Finding the biaxial strain in the (0001) plane at which HfMoCN (P3m1) reaches a given density

Using PBEsol in GPAW, we search for the biaxial strain in the (0001) plane at which the density of HfMoCN (P3m1) lies within 0.030 g/cm³ of 11.757 g/cm³. The setting cannot be varied freely here, because results can be obtained at -3, -2, -1 and 0 % and at no other values.

A first calculation at −3 % yields 11.950 g/cm³.

So far the value is too high. Since stretching a crystal usually lowers its density, the next setting should lie on the side that corrects this, and we therefore try −2 %, which gives 11.752 g/cm³.

That is close enough to 11.757 g/cm³ to meet the tolerance, and the search is therefore finished.

An interpolation between the runs places the exact value of 11.757 g/cm³ at about −2.03 %.